The search covers 12 crystals of space group I4/mmm. The goal is a Sommerfeld coefficient of 11.49 mJ/(K²·mol of atoms) within 0.60 mJ/(K²·mol of atoms), calculated for each candidate in turn with PBEsol+DMFT in w2dynamics 1.1.5 on the bands of Quantum ESPRESSO 7.5. All calculations use geometries relaxed beforehand with PBEsol. The calculations assume a paramagnet at 600 K. We start from known values. The next table gives the quasiparticle mass enhancement of each candidate from earlier work.

```
candidate	mass enhancement
La2CuO4	1.532
Mn8Cr	2.090
InCo4Sn2Sb	1.419
VPd3	1.714
HfAlPd2	1.014
Co5Ni4	2.426
FeSiGe	1.434
YFe2Ge2	1.683
Al3Co4	2.351
Co2Ni	2.237
InNi4Sn2Sb	1.226
Y2CuO4	2.034
```

The choice follows a trend from earlier results for crystals of space group I4/mmm. Where the quasiparticle mass enhancement is larger, the Sommerfeld coefficient is mostly larger as well.

1. InNi4Sn2Sb comes first, with a Sommerfeld coefficient of 1.81 mJ/(K²·mol of atoms).
2. That is too low, so the next candidate has a larger quasiparticle mass enhancement: YFe2Ge2, with 1.683. It gives 4.13 mJ/(K²·mol of atoms).
3. To raise the value, you take Mn8Cr, with a larger quasiparticle mass enhancement (2.090), and obtain 11.15 mJ/(K²·mol of atoms).

The value is close enough to 11.49 mJ/(K²·mol of atoms), so this crystal is the answer.